What share of I replaced by Br gives CsSnI3 (cubic perovskite) a mean nearest-neighbour distance of 3.379 Å, within 0.010 Å? r2SCAN calculations in VASP provide the answer. The choice is limited to 0, 33.3, 66.7 and 100 %, since runs are possible only there.

At 33.3 %, the first run gives 3.272 Å. A second run is needed to find the direction, as the value is too low. At 0 % it gives 3.380 Å. The result is within the tolerance, and no further run is needed.